Which of 12 crystals that contain gallium has a Young's modulus of 54.2 GPa, within 10.0 GPa? To answer this, the Young's modulus of one candidate after another is calculated with PET-MAD-S 1.6 in UPET 0.3.1. Earlier calculations provide the formation energy for every candidate. These values are collected in the following table.

| candidate | formation energy (eV/atom) |
|---|---|
| YSc2AlGa4N8 (I-4m2) | -1.0911 |
| GaIn3BiP3 (Pmm2) | -0.2474 |
| GaCu2BS4 (I-4) | -0.6032 |
| AlGa4In2AuSb8 (Cm) | -0.1614 |
| GaIr2Sb (P-6m2) | -0.2377 |
| GaB4N5 (R3m) | -0.9357 |
| Ga3In3Sb5P (Pm) | -0.2387 |
| GaAlN2 (R-3m) | -0.8348 |
| Al2GaIn3N6 (Cm) | -0.6952 |
| Al2Ga5InP8 (Cm) | -0.5361 |
| Al6GaInN8 (Pm) | -1.2978 |
| Ga3In2AuSb6 (P3m1) | -0.1393 |

In earlier results for crystals that contain gallium, candidates with a higher formation energy have mostly had a lower Young's modulus. This is used here to narrow the choice.

1. Starting with Al6GaInN8, we obtain 282.4 GPa.
2. The result lies above the target, so the next choice is Al2GaIn3N6, with a higher formation energy of -0.6952 eV/atom. This gives 219.6 GPa.
3. Since the last result is too high, GaIn3BiP3 is chosen next for its higher formation energy of -0.2474 eV/atom. The calculation gives 74.5 GPa.
4. A straight line through the last two results puts the target at a formation energy of about -0.1848 eV/atom. Of the crystals left, AlGa4In2AuSb8 comes nearest (-0.1614 eV/atom), and it gives 55.8 GPa.

This is the crystal the search was looking for, so no further candidates need to be checked.